Locating the pressure that yields a desired mean nearest-neighbour distance for Na2Au2TeSe (P4mm)

For Na2Au2TeSe (P4mm), we vary the pressure until the mean nearest-neighbour distance matches 2.899 Å to within 0.002 Å, calculated with PBEsol in GPAW. Calculations are available only at 0, 0.5, 1 and 1.5 GPa.

Starting from 0.5 GPa, the calculation gives 2.893 Å.

0 GPa is chosen next because the value is too low and pressure usually brings the atoms closer together. This run gives 2.903 Å.

The target of 2.899 Å is bracketed by the neighbouring settings 0 GPa and 0.5 GPa, and no setting lies in between. Of the two, 0 GPa comes closer with 2.903 Å, still outside the tolerance. Linear interpolation suggests about 0.20 GPa.